Which biaxial strain in the (001) plane gives Mg2GeO4 (spinel) a lattice thermal conductivity at 300 K of 30.65 W/(m K), to within 0.50 W/(m K)? We find out by calculating with PET-MAD-S 1.6 in UPET. The settings we can actually compute are 0, +0.75, +1.5 and +2.25 %, and that is the full list.

At 0 %, our first calculation gives 32.30 W/(m K). Starting at an end of the range, we get a value that is too high. That leaves one direction to search in. +1.5 % comes next and gives 26.36 W/(m K). We take a linear estimate through the last two runs: about +0.42 %. The nearest available setting, +0.75 %, gives 29.59 W/(m K). Here the search runs out of settings. 30.65 W/(m K) sits between what 0 % and +0.75 % give, and those two are neighbours, but each falls outside the tolerance. The best we have is +0.75 % at 29.59 W/(m K). A straight line between their results crosses 30.65 W/(m K) near +0.46 %.

The table below lists every run from above, in the order we ran them.

| strain (%) | lattice thermal conductivity at 300 K (W/(m K)) |
|---|---|
| 0 | 32.30 |
| 1.5 | 26.36 |
| 0.75 | 29.59 |